Selecting one of the crystals that contain tungsten by its density of states near the Fermi level

The aim is to find, among 11 crystals that contain tungsten, one whose density of states near the Fermi level is 0.368 states/eV per atom within 0.010 states/eV per atom. Candidates are done one at a time, with PBE+SOC in VASP.

Known beforehand is the mean atomic mass of every candidate:

| candidate | mean atomic mass (u) |
|---|---|
| TaW2Mo (F-43m) | 161 |
| WP (WC type) | 107 |
| TiW3 (Ama2) | 150 |
| W2Mo (I4/mmm) | 155 |
| TaW3 (Ama2) | 183 |
| TaW2 (I4/mmm) | 183 |
| WN (WC type) | 99 |
| WC (WC type) | 98 |
| AgW3 (Cu3Au type) | 165 |
| WMoSiGe (P3m1) | 95 |
| NbW2 (I4/mmm) | 154 |

Earlier results for crystals that contain tungsten show that a higher mean atomic mass mostly goes with a higher density of states near the Fermi level. This guides the choice among the candidates.

1. The first candidate is TaW2Mo. Its density of states near the Fermi level comes out at 0.427 states/eV per atom.
2. The result is above the target, so a crystal with a lower mean atomic mass comes next. This is TiW3, with 150 u. Its result is 0.879 states/eV per atom.
3. The result for TiW3 moved away from the target, against the rule of thumb. So the mean atomic mass is not all that counts. The search goes on. With the value too high, the next candidate is WMoSiGe, with a lower mean atomic mass (95 u). It yields 0.372 states/eV per atom.

This crystal meets the target of 0.368 states/eV per atom. The search stops here.